The question is at which share of Sn replaced by Pb the lattice parameter a of CsSnI3 (cubic perovskite) reaches 8.834 Å, within 0.008 Å. I answered it with PBEsol calculations in VASP. Only the following settings are available for the runs: 0, 33.3, 66.7 and 100 %.

The first run, at 33.3 %, gives 8.726 Å. This falls short of the target. To find out which way to move, the next run is at 0 %, and it comes out at 8.671 Å.

The linear estimate through the last two runs is about 99 %. Running the nearest setting, 100 %, gives 8.833 Å. That is within the tolerance, so the search stops here.